Setting strain along [001] under uniaxial stress so that GeSn3O8 (Cmmm) has the wanted minimum direct gap

HSE06@PBE calculations in GPAW 26.7.0 are used to find the strain along [001] under uniaxial stress at which GeSn3O8 (Cmmm) has a minimum direct gap of 2.531 eV, to within 0.020 eV. Before the calculations, each structure was relaxed using PBE. Only the settings -3, -2, -1 and 0 % are open for runs.

The first run, at 0 %, gives 2.325 eV. First run at an extreme setting: the value is too low. All remaining settings lie on one side of it. Next is -1 %, with a result of 2.410 eV. The last two points put the target near -2.4 % on a straight line. Run at -2 %, the nearest available, gives 2.493 eV. Still short of the target. Going further, to -3 %, gives 2.575 eV. No available setting is within the tolerance. Between the neighbouring settings -3 % and -2 % the result passes 2.531 eV, but neither value is near enough. -2 % is closer and gives 2.493 eV. Drawing a straight line between the two results gives about -2.5 % as the crossing point.